Finding the pressure that gives ZrTiS4 (P-4m2) a target lattice parameter c

The task is to find the pressure at which ZrTiS4 (P-4m2) has a lattice parameter c of 5.9043 Å, to within 0.0100 Å. The calculations use GFN1-xTB in tblite. Our choice is restricted to 0, 2, 4, 6 and 8 GPa, because these are the only settings at which a run can be done.

We begin with 4 GPa, which gives 5.9596 Å. The value so far is too high. Since pressure usually shortens the lattice parameters, the next run uses 8 GPa, which gives 5.8695 Å.

From the last two runs, a straight line suggests 6.5 GPa. We take the nearest available setting, 6 GPa, and obtain 5.9093 Å. That is within the tolerance, and the search ends here.